This search covers 8 crystals of the CdI2 type. The goal is a density of 7.811 g/cm³, within 0.200 g/cm³. Each candidate is calculated in turn with AM05 in SIESTA. Each candidate has a known mean atomic mass. These values are listed here.

| candidate | mean atomic mass (u) |
|---|---|
| Li2F | 11 |
| V2C | 38 |
| NiTe2 | 105 |
| Nb2C | 66 |
| NbMo2 | 95 |
| PtTe2 | 150 |
| Ag2F | 78 |
| Ta2C | 125 |

Candidates are chosen with one trend in mind. In earlier results for crystals of the CdI2 type, those with a higher mean atomic mass mostly show a higher density.

First, Ag2F is calculated. It gives 8.798 g/cm³. The value is too high. The next crystal, Nb2C, has a lower mean atomic mass of 66 u. The result is 7.937 g/cm³. This crystal is the one that was searched for.